Among 11 crystals of space group P3m1 that contain sulfur, we seek one whose transverse speed of sound is 2.43 km/s within 0.05 km/s, calculating candidates one by one with Stillinger-Weber in LAMMPS.

For each candidate, the volume per atom is known from earlier calculations and appears in the following table.

```
candidate   volume per atom (Å³)
Hg3TeS2                    27.59
ZnCd5Se4S2                 25.83
Cd6TeS5                    26.19
Hg3Te2S                    30.52
Zn5HgTe3S3                 25.01
Cd2SeS                     26.23
Cd6Se5S                    27.19
Hg4TeS3                    26.93
Hg6SeS5                    25.59
Cd4TeS3                    26.87
Zn4TeS3                    22.19
```

Among crystals of space group P3m1 that contain sulfur, a larger volume per atom mostly goes with a lower transverse speed of sound, according to earlier results. The search uses this trend to pick the next candidate.

The first candidate is Hg6SeS5, with a transverse speed of sound of 1.72 km/s.

The next candidate, Zn4TeS3, has a smaller volume per atom of 22.19 Å³, chosen because the last result was too low. Its result is 2.81 km/s.

Since the result exceeds the target, the next choice is Zn5HgTe3S3, whose volume per atom of 25.01 Å³ is larger. It yields 2.41 km/s.

This is the crystal that matches 2.43 km/s, found after three runs.